Which of 11 iodine-doped crystals has a substitution energy of -0.62 eV, within 0.08 eV? The substitution energy is determined for one candidate at a time with VASP using PBE+D3(BJ). The table below lists the distance to the site's neighbours of each candidate, taken from earlier calculations.

<table>
<tr><th>candidate</th><th>crystal structure</th><th>defect</th><th>mean distance to neighbours (Å)</th></tr>
<tr><td>Sn3Se4S2</td><td>Cm</td><td>I-doped, cell of 27 atoms</td><td>3.057</td></tr>
<tr><td>GaInTeSe</td><td>R3m</td><td>I-doped, +1% biaxial strain in the (0001) plane, cell of 28 atoms</td><td>2.925</td></tr>
<tr><td>MoSnSe4</td><td>P-6m2</td><td>I-doped, cell of 24 atoms</td><td>2.777</td></tr>
<tr><td>ZrHf3Se3S5</td><td>Pm</td><td>I-doped, cell of 24 atoms</td><td>2.930</td></tr>
<tr><td>Ti2Se3S</td><td>P3m1</td><td>I-doped, cell of 24 atoms</td><td>2.776</td></tr>
<tr><td>ZrHf2SeS5</td><td>P3m1</td><td>I-doped, cell of 36 atoms</td><td>2.917</td></tr>
<tr><td>NbSbS4</td><td>P-6m2</td><td>I-doped, cell of 24 atoms</td><td>3.195</td></tr>
<tr><td>WMo3Se7S</td><td>P3m1</td><td>I-doped, cell of 36 atoms</td><td>2.766</td></tr>
<tr><td>WMoSe4</td><td>Pmma</td><td>I-doped, cell of 24 atoms</td><td>2.762</td></tr>
<tr><td>MoS2</td><td>P6_3/mmc</td><td>I-doped, +1% biaxial strain in the (0001) plane, cell of 24 atoms</td><td>2.779</td></tr>
<tr><td>InSbTe2Se</td><td>R3m</td><td>I-doped, cell of 35 atoms</td><td>3.274</td></tr>
</table>

Among iodine-doped crystals, earlier results indicate that a larger distance to the site's neighbours mostly goes together with a lower substitution energy, which served as a guide in selecting the next candidate.

1. The search starts with I-doped Sn3Se4S2, for which the calculation gives 0.08 eV.
2. Too high a result leads next to I-doped NbSbS4, whose distance to the site's neighbours of 3.195 Å is larger, and the calculation gives -0.57 eV.

With a result of -0.57 eV, I-doped NbSbS4 satisfies the target of -0.62 eV, and the search ends after two runs.